## Searching sheets that contain sulfur for a given electron affinity

This search goes through 10 sheets that contain sulfur for an electron affinity of 3.73 eV, within 0.07 eV. r2SCAN calculations in VASP 6.6.1 treat one candidate at a time. Structures had been relaxed with PBE before these calculations. From earlier calculations, the band gap is known for every candidate:

| candidate | band gap (eV) |
|---|---|
| P2Te2S | 0.8 |
| Al2GaSe2S | 2.4 |
| CrCoS2Br2 | 0.5 |
| Al3Se2S | 2.3 |
| In3Se2S | 1.9 |
| NbReWS6 | 1.4 |
| Y2Ge2S5 | 1.3 |
| Ga3Se2S | 2.4 |
| Hf3TeSe4S | 0.8 |
| Bi4TeS5 | 1.3 |

In earlier results for sheets that contain sulfur, band gap and electron affinity mostly move in opposite directions. A candidate with a larger band gap is therefore expected to have a smaller electron affinity.

The first candidate is P2Te2S, with an electron affinity of 3.81 eV.

Since the value is too high, Y2Ge2S5 is tried next for its larger band gap of 1.3 eV. It gives 5.67 eV.

Y2Ge2S5 goes against the rule of thumb: its result lies further from the target. The band gap alone does not decide. The search goes on. Since the value is too high, Al2GaSe2S is tried next for its larger band gap of 2.4 eV. It gives 3.75 eV.

This is the crystal that was looked for, so the search ends.